Selecting a crystal by formation energy among crystals of space group P4_2/mmc

The aim is to find, among 9 crystals of space group P4_2/mmc, one with a formation energy of −3.04 eV/atom, within 0.03 eV/atom. Candidates are calculated one at a time with r2SCAN in the unnamed code. Earlier calculations give the mean nearest-neighbour distance for each candidate, as listed below.

```
candidate,mean nearest-neighbour distance (Å)
BaSrZrSnO6,2.23
LiAg2Sn,2.80
W3Mo,2.59
NbPtMo2,2.59
PtSe,2.44
LiCuS,2.41
LiPbAs,2.63
Ni2AuSn,2.64
AlWMo2,2.55
```

Among crystals of space group P4_2/mmc, a larger mean nearest-neighbour distance has mostly gone with a higher formation energy in earlier results. The search uses this as a guide.

NbPtMo2 is the first candidate. Its formation energy is −0.21 eV/atom. BaSrZrSnO6 follows, as its mean nearest-neighbour distance of 2.23 Å is smaller and the last result was too high. The result is −3.04 eV/atom. With the target of −3.04 eV/atom met within the tolerance, this crystal is the one that was looked for.